11 crystals of space group P422. Looking for a Young's modulus of 206.5 GPa (within 7.0 GPa). One calculation per candidate, MACE-MPA-0 in MACE.

Earlier calculations give the mean nearest-neighbour distance of each candidate. They are listed below.

```
candidate	mean nearest-neighbour distance (Å)
HfWS8	2.32
ZrWTe8	2.86
HfWTe8	2.86
ZrHfGe2O8	1.88
TaNbS8	2.30
Nb8FeCoSi2	2.58
Ta8BC3	2.41
TiWTe8	2.84
Mn2ZnIn8Cu	2.81
TaNbTe8	2.89
HfNbGe2O8	1.88
```

We pick using a trend seen before in crystals of space group P422. Those with a larger mean nearest-neighbour distance mostly have a lower Young's modulus. The trend is not assumed beyond crystals of space group P422.

TaNbS8 first. Result: 89.8 GPa. Under target, so smaller mean nearest-neighbour distance next. Candidate ZrHfGe2O8, mean nearest-neighbour distance 1.88 Å. Result: 202.3 GPa. This is the crystal we were looking for. The search ends.